To find the strain along [001] under uniaxial stress giving HfSO (P2_13) a transverse strain of 0.5 % (tolerance 0.1 %), a series of PET-OMat-S calculations was run in UPET. Runs are limited to -3, -1.5, +1.5 and +3 %.

Run 1 at +1.5 % gives -0.5 %.

The last value is too low. Because a crystal that is stretched in one direction usually shrinks across it, the search moves to -1.5 %. The result there is 0.5 %.

This meets the target: at -1.5 % the value is 0.5 %, after two runs in total.